Target: a Fermi velocity of 7.93 ×10⁵ m/s for Ir (fcc), within 0.02 ×10⁵ m/s. To get there, the biaxial strain in the (111) plane is changed and each run is calculated in CP2K 2026.2 with PBE. We can set up runs at -0.75, 0, +0.75 and +1.5 % and at no other setting.

First run at 0 %: 7.83 ×10⁵ m/s. The value is below the target. To learn the direction, -0.75 % is tried next and gives 7.94 ×10⁵ m/s. Target reached, and the search ends after two runs.